Out of 11 crystals of space group P3m1 that contain selenium, I looked for one with a minimum direct gap of 1.996 eV, within 0.080 eV. Each candidate was calculated in turn using GLLB-SC in GPAW 26.7.0. The geometries come from an earlier relaxation with r2SCAN.

The mean atomic mass was already available for all the candidates and is listed below.

| candidate | mean atomic mass (u) |
|---|---|
| BeCd2SeS2 | 62.82 |
| MgZn3SeS3 | 49.45 |
| MgCdSe2 | 73.66 |
| ZnBeCdSe3 | 70.62 |
| MgZnSeS | 50.18 |
| MgCd2Se3 | 81.01 |
| Mg3Cd3Te5Se | 93.93 |
| MgZnTeSe | 74.06 |
| Mg3Hg3SeS5 | 76.16 |
| Cd4HgSe5 | 104.51 |
| Zn8TeSe3S4 | 63.49 |

For crystals of space group P3m1 that contain selenium, earlier results suggest that a higher mean atomic mass usually goes with a smaller minimum direct gap. This trend helped to decide which candidate to try next. First, Cd4HgSe5 was calculated, and the result is 0.650 eV. Since the result is too low, I moved to MgCd2Se3, whose mean atomic mass is lower at 81.01 u, and this gives 2.030 eV. Since this is within the tolerance, the search ended here with the crystal that was being looked for, having needed two runs.